**Finding the biaxial strain in the (001) plane that gives MgGa2O4 (spinel) the wanted mean nearest-neighbour distance**

The task is to find the biaxial strain in the (001) plane at which the mean nearest-neighbour distance of MgGa2O4 (spinel) reaches 2.0073 Å, within 0.0010 Å. We answer this with PBE calculations in CP2K. You can pick from -3, -2, -1 and 0 %, and no other settings are possible for the runs.

Starting at -2 %, we obtain 1.9992 Å. It helps to remember that stretching a crystal usually moves its atoms apart. Our value is too low, so -1 % is the next setting on the right side, and it gives 2.0069 Å. This is within the tolerance of the target, so the search stops here.